Finding the thickness of a film with (110) faces that gives BaS (rock salt) a chosen electron affinity

At which thickness of a film with (110) faces does the electron affinity of BaS (rock salt) reach 2.16 eV, within 0.04 eV? Calculations with LDA in GPAW 26.7.0 answer this. Calculations are available only at 4.4, 8.9, 13.3 and 17.8 Å.

A first run at 13.3 Å yields 2.40 eV. A second run is needed to find the direction, as the value is too high. At 17.8 Å it gives 2.51 eV. Wrong direction: the next run, at 8.9 Å on the other side, gives 2.14 eV. The result is within the tolerance, and no further run is needed.